Candidates for a target density among crystals that contain nickel

This section searches 11 crystals that contain nickel for one with a density of 5.9 g/cm³ to within 0.3 g/cm³, calculating the density of each candidate in turn with PBE in VASP 6.6.1. Known mean atomic mass of the candidates:

```
candidate,mean atomic mass (u)
FeNi (I4_1/amd),57.27
NiGe (P2_13),65.66
FeNiAu2 (P4/mmm),127.12
NbAl2Ni (I4/mmm),51.39
Ni3CuSn2 (P-6m2),79.51
CoNi2Ge6 (Immm),68.01
Co2Ni2AsP3 (Pmm2),50.39
NiAu3 (Cu3Au type),162.40
NiCuPdSn (Pmn2_1),86.84
FeNi4GeO8 (F-43m),35.09
Ti2Ni3PtSi2 (Pm),65.38
```

In earlier results for crystals that contain nickel, mean atomic mass and density mostly rise together, with a higher mean atomic mass corresponding to a higher density. Candidates are chosen accordingly.

Run 1: NiAu3, density 16.6 g/cm³. The result is too high. Co2Ni2AsP3, with a lower mean atomic mass of 50.39 u, follows and gives 6.6 g/cm³. A straight line through the previous two results gives a mean atomic mass of about 42.55 u for the target. Next is FeNi4GeO8 (35.09 u), the nearest remaining, with 5.7 g/cm³. This crystal satisfies the tolerance for the target value 5.9 g/cm³, which ends the search after three runs.